# Share of P replaced by N as a means of setting the volume per atom of BP (zinc blende)

At what share of P replaced by N does the volume per atom of BP (zinc blende) reach 11.828 Å³, within 0.300 Å³? We answer this with GFN1-xTB calculations in tblite. Runs are limited to 0, 25, 50, 75 and 100 %, and no intermediate settings are available.

We begin at 50 %, which gives 8.867 Å³. As the result is too low and the direction of change is not yet known, a second calculation follows at 25 %. It yields 10.338 Å³. Moving further in the same direction, to 0 %, is the next step, since the last one was right but insufficient. It gives 11.968 Å³. This agrees with the target of 11.828 Å³ within the tolerance, and the search ends after three runs.